Search among 13 films that contain rhenium for a surface energy of 3.758 J/m² (tolerance 0.100 J/m²). Each candidate run separately, PBEsol in VASP.

Mean nearest-neighbour distance for each candidate, from earlier calculations:

```json
[
  {"candidate": "Sr2LiReO6(100)", "crystal structure": "I4/m", "film": "8.3 Å", "mean nearest-neighbour distance (Å)": 1.9475},
  {"candidate": "Ru3Re(0001)", "crystal structure": "P6_3/mmc", "film": "8.6 Å", "mean nearest-neighbour distance (Å)": 2.5494},
  {"candidate": "RuRe(11-20)", "crystal structure": "R-3m", "film": "8.1 Å", "mean nearest-neighbour distance (Å)": 2.5440},
  {"candidate": "PtReTe2S2(110)", "crystal structure": "Imm2", "film": "15.3 Å", "mean nearest-neighbour distance (Å)": 2.4299},
  {"candidate": "IrRe3(100)", "crystal structure": "I4/mmm", "film": "7.7 Å", "mean nearest-neighbour distance (Å)": 2.5915},
  {"candidate": "HfReSi(10-10)", "crystal structure": "P-62m", "film": "12.0 Å", "mean nearest-neighbour distance (Å)": 2.5488},
  {"candidate": "RuRe3(100)", "crystal structure": "Imm2", "film": "6.8 Å", "mean nearest-neighbour distance (Å)": 2.5679},
  {"candidate": "NbReSi(10-10)", "crystal structure": "P-62m", "film": "5.9 Å", "mean nearest-neighbour distance (Å)": 2.5112},
  {"candidate": "ReSi(001)", "crystal structure": "P2_13", "film": "9.5 Å", "mean nearest-neighbour distance (Å)": 2.4353},
  {"candidate": "CsReO4(001)", "crystal structure": "I4_1/amd", "film": "14.7 Å", "mean nearest-neighbour distance (Å)": 1.9647},
  {"candidate": "ReW3(0001)", "crystal structure": "R-3m", "film": "3.6 Å", "mean nearest-neighbour distance (Å)": 2.4465},
  {"candidate": "LuAlNiRe(110)", "crystal structure": "F-43m", "film": "8.9 Å", "mean nearest-neighbour distance (Å)": 2.5460},
  {"candidate": "ReTeS(001)", "crystal structure": "F-43m", "film": "5.0 Å", "mean nearest-neighbour distance (Å)": 2.4450}
]
```

For films that contain rhenium, earlier results give a trend: where the mean nearest-neighbour distance is larger, the surface energy is mostly higher. The choice of candidates follows this.

Began with LuAlNiRe(110), which gives 1.397 J/m².

Below target, so larger mean nearest-neighbour distance next: IrRe3(100), mean nearest-neighbour distance 2.5915 Å, gives 3.931 J/m².

Estimate by straight line: mean nearest-neighbour distance ≈ 2.5884 Å. Next RuRe3(100) (2.5679 Å): 3.738 J/m².

This crystal fits. No further candidates checked.